Screening crystals of four elements by effective hole mass

Task: among 11 crystals of four elements, find one with an effective hole mass of 1.99 mₑ, within 0.07 mₑ. I compute one candidate at a time, using TASK in GPAW. The structures were relaxed beforehand with PBE.

Known band gaps of the candidates, from earlier calculations:

| candidate | band gap (eV) |
|---|---|
| CaHgSnSe3 (P-6) | 1.10 |
| MgCdCo4O8 (F-43m) | 1.42 |
| BaCaTi2O6 (Imm2) | 3.26 |
| Zr2SiGeO8 (Cmm2) | 3.79 |
| InGe2SbTe5 (Cm) | 0.47 |
| BiSb3Te4Se2 (Pm) | 0.97 |
| ZrHfPb2O6 (P4mm) | 3.59 |
| Zr2TiSiO8 (Cmm2) | 2.99 |
| Zn2HgSeS2 (P3m1) | 0.68 |
| MnCu2GeS4 (Pmn2_1) | 1.05 |
| Cd6TeSe2S3 (P3m1) | 1.14 |

For crystals of four elements, I know from earlier results that the effective hole mass is mostly larger when the band gap is larger. I pick candidates accordingly. The first calculation, for BaCaTi2O6, gives 1.43 mₑ. Below target. The next choice is Zr2SiGeO8, with a larger band gap of 3.79 eV, giving 2.01 mₑ. Zr2SiGeO8 reaches 2.01 mₑ, close enough to 1.99 mₑ, after two runs.